**Crystals that contain selenium: looking for a suitable band gap**

To find a crystal with a band gap of 0.9 eV (within 0.1 eV) among 10 crystals that contain selenium, I ran SCAN+rVV10 calculations in VASP, one candidate after another. For each candidate, the formation energy is known from earlier work, and I've listed it below.

```
candidate,formation energy (eV/atom)
InBiSe3 (R3m),-0.4501
Be2TeSe (I-42d),-0.6604
MgCu2SiSe3S (Cm),-0.6695
Hg2SeS (P-4m2),-0.1799
ScInSeS (R3m),-1.4263
GaBiSeO6 (P312),-1.2995
MgCd2SeS2 (Imm2),-1.0227
CdPbSe2 (P4/mmm),-0.5157
Sb2Te2Se3 (C2/m),-0.0185
Bi2TeSe2 (Cm),-0.2425
```

For crystals that contain selenium, previous results suggest that where the formation energy is higher, the band gap is mostly smaller. I let that guide the search.

The search began with Sb2Te2Se3, giving 0.6 eV.

Since the result is below the target, I picked Hg2SeS, whose formation energy is lower, at -0.1799 eV/atom. It came out at 0.0 eV.

With Hg2SeS the search went backwards, despite the rule of thumb, so the formation energy evidently isn't everything. Being below the target, this pointed towards a lower formation energy, so I took Be2TeSe next, with a formation energy of -0.6604 eV/atom, and got 2.5 eV.

Fitting a straight line to the last two results gives a formation energy of -0.3529 eV/atom or so for the target. Among the rest, InBiSe3 is closest at -0.4501 eV/atom, and its value came to 0.9 eV.

This crystal fits the target, so no further candidates needed checking.